Which of the point defects in crystals that contain mercury meets the change in volume per atom target

Target: a change in volume per atom of 0.912 %, within 0.080 %, among 8 point defects in crystals that contain mercury. Calculations run one candidate at a time, with r2SCAN in the unnamed code. The candidates, with distance to the site's neighbours as known from earlier calculations:

```
candidate	crystal structure	defect	mean distance to neighbours (Å)
Ti4HgPbC2	P-6m2	Bi-doped, cell of 32 atoms	3.099
Ag2HgSiSe2S2	C2	Sb-doped, cell of 32 atoms	2.564
Ag5HgSn2	Pm	10% Pb	3.229
Zn3CdHg4Te8	R3m	Sb-doped, cell of 48 atoms	2.960
Hg2SeS	P3m1	Al-doped, cell of 32 atoms	2.400
Zn4Hg3Te5Se2	R3m	Ga-doped, cell of 42 atoms	2.684
MgHg3Te4	I-42m	P-doped, cell of 32 atoms	2.484
HgZnTe2	R3m	Au-doped, cell of 28 atoms	2.737
```

In point defects in crystals that contain mercury, distance to the site's neighbours is a useful guide, since earlier results mostly pair a larger distance to the site's neighbours with a larger change in volume per atom.

A first calculation for Ga-doped Zn4Hg3Te5Se2 gives 1.219 %.

That is too high, so the next candidate should have a smaller distance to the site's neighbours: Sb-doped Ag2HgSiSe2S2, with 2.564 Å, which gives 0.926 %.

Close enough to 0.912 %, so this crystal is the one looked for.